**Adjustment of the biaxial strain in the (11-20) plane to reach a chosen mean nearest-neighbour distance for Al2SbAs (R3m)**

At what biaxial strain in the (11-20) plane does the mean nearest-neighbour distance of Al2SbAs (R3m) reach 2.542 Å, to within 0.003 Å? This is answered with a series of PBE calculations in VASP 6.6.1. The permitted settings are fixed at -2, -1, 0, +1 and +2 %, and no other values can be requested.

At +2 %, the initial run yields 2.565 Å.

Because stretching a crystal usually moves its atoms apart and the current value is too high, the workflow selects 0 % as the next setting. It returns 2.542 Å. This lies within the tolerance, so the search ends.